The aim here is to find at which pressure the mean nearest-neighbour distance of ScTaGe2O6 (Fm-3m) comes to 2.133 Å, within 0.001 Å. I answer this with PBEsol calculations in GPAW 26.7.0. Calculations can be carried out only at the following settings: 0, 1.5, 3 and 4.5 GPa.

I began at 0 GPa and obtained 2.138 Å. It is known that pressure usually brings the atoms closer together. As my value so far was too high, I moved to 1.5 GPa, where the calculation gave 2.133 Å. This is close enough to 2.133 Å to fall within the tolerance, so no further runs were needed.